I search 10 crystals that contain zinc for a minimum direct gap of 1.3 eV, within 0.1 eV. Each candidate gets its own rSCAN calculation in GPAW. I relaxed the crystal structures beforehand with PBE, a different method from the one behind these values. The mean atomic mass is known for all candidates, as listed below.

```
candidate      structure  mean atomic mass (u)
ZnCdSeS              R3m                  72.2
ZnCd3Te2Se2           Cm                 102.0
ZnTe            wurtzite                  96.5
MgZnO2              R-3m                  30.4
Cs2Zn3SeN2        P6/mmm                  71.1
MgZnO2              P3m1                  30.4
ZnCdSeS             P3m1                  72.2
ZnSe2               Pa-3                  74.4
ZnS          zinc blende                  48.7
ZnHgSeS              R3m                  94.3
```

Earlier results for crystals that contain zinc show that those with a higher mean atomic mass mostly have a smaller minimum direct gap, and I use that to guide the choice.

First comes ZnCd3Te2Se2. Its minimum direct gap is 0.8 eV. The result falls short, so a crystal with a lower mean atomic mass comes next. For ZnHgSeS (94.3 u) I get 0.6 eV. ZnHgSeS breaks the rule of thumb and lands further from the target. The mean atomic mass is only part of it. Since the result lies below the target, I pick ZnSe2, whose mean atomic mass is lower at 74.4 u. It gives 1.3 eV. So the answer is ZnSe2, with 1.3 eV.